A transverse speed of sound of 3.02 km/s, within 0.08 km/s, is the target for a search among 10 crystals of four elements. The calculations use PET-OMAD-S in UPET 0.3.1, one candidate after another.

The table lists the known mean atomic mass of every candidate.

| candidate | structure | mean atomic mass (u) |
|---|---|---|
| Li4Mg3ZnAs4 | P-43m | 38.8 |
| AlGa2InSb4 | P-42m | 96.0 |
| BeCd3TeSe3 | P3m1 | 88.8 |
| Ti2TaNbRu4 | P4/mmm | 96.7 |
| ScZrCo4Si4 | Cmmm | 48.4 |
| Al3SbAsP | Imm2 | 51.4 |
| ZrHfTi2N4 | Cmmm | 52.7 |
| Ga4SbAsP2 | Cm | 67.2 |
| Ti2NbCN2 | I4mm | 38.1 |
| Ga3InB2P6 | P-4m2 | 44.3 |

Among crystals of four elements, a higher mean atomic mass has mostly gone with a lower transverse speed of sound in earlier results, and the search uses this as a guide.

The search starts with Ti2TaNbRu4, which gives 2.60 km/s.

Too low, so the search moves to a lower mean atomic mass. The choice is BeCd3TeSe3, with 88.8 u, which gives 1.79 km/s.

This goes against the rule of thumb: the value for BeCd3TeSe3 lies further from the target. Other factors besides the mean atomic mass play a part. Since the value lies below the target, Ga4SbAsP2 is chosen next for its lower mean atomic mass of 67.2 u. It yields 2.77 km/s.

The value is too low. With a lower mean atomic mass of 51.4 u, Al3SbAsP is next and gives 3.03 km/s.

This is the crystal that was looked for, and the search stops here.